At what thickness of a film with (110) faces does the ionisation energy of InP (zinc blende) come to 5.295 eV, within 0.008 eV? To answer this, we carried out PBEsol calculations with CP2K. Runs could be performed only at 4.2, 8.4, 12.6 and 16.9 Å.

At 4.2 Å, the first calculation yields 5.580 eV. Because the first run was made at an extreme setting and its value came out too high, the search can move in one direction only. With 8.4 Å, the result is 5.363 eV.

Moving in the same direction, but further, to 16.9 Å, gives 5.297 eV. This is within the tolerance, so the search is complete.